### Finding the thickness of a hydrogen-capped film with (001) faces that gives Ge (P4_32_12) the wanted electron affinity

Using GPAW with r2SCAN, I searched for the thickness of a hydrogen-capped film with (001) faces at which the electron affinity of Ge (P4_32_12) comes to 3.79 eV, within 0.03 eV. Before these calculations, the structures had been relaxed with PBEsol. The settings we could run are 5.3, 7, 8.8 and 10.5 Å. Nothing in between was computed.

First run at 7 Å: 3.57 eV. The value is below the target, but one run says nothing about the slope. A second run at 8.8 Å gives 3.64 eV. That moved toward the target but fell short. The next run, at 10.5 Å, gives 3.79 eV. Good enough. The search ends here, after three runs in total.